Here the minimum optical phonon frequency of Se2C (Pa-3) should come out at 34.52 cm⁻¹, within 0.90 cm⁻¹. The unknown is the pressure. We search for it with r2SCAN+rVV10 runs in the unnamed code. Only a fixed set of settings is allowed: 0, 1.5, 3 and 6 GPa.

Run one, at 0 GPa, returns 27.26 cm⁻¹. Starting at an extreme setting gave a value that was too low. Only one direction is now open. The next run uses 3 GPa and returns 38.90 cm⁻¹. Fit a straight line to the last two points. It meets the target at about 1.9 GPa. So the next run is at 1.5 GPa, the nearest setting, and gives 34.40 cm⁻¹. This is within the tolerance, so the search ends.

All of these runs are collected in the following table. They appear in the order they were carried out.

| pressure (GPa) | min. optical phonon at Γ (cm⁻¹) |
|---|---|
| 0 | 27.26 |
| 3 | 38.90 |
| 1.5 | 34.40 |